# Finding the biaxial strain in the (0001) plane at which NiCu (P-6m2) reaches a target density

The goal is a density of 9.205 g/cm³ for NiCu (P-6m2), within 0.020 g/cm³, by adjusting the biaxial strain in the (0001) plane. The runs below were done with MEAM in LAMMPS. Of all the settings one might want, only -3, -2, -1 and 0 % can actually be computed.

A first run at 0 % comes out at 8.936 g/cm³. Here it helps to recall that stretching a crystal usually lowers its density. The value is currently too low, so the next run uses -1 % and gives 9.069 g/cm³. Fitting a straight line to the last two runs gives roughly -2.0 %. Taking the nearest available setting, -2 %, the result is 9.208 g/cm³. That is within tolerance of the target, so the search stops here.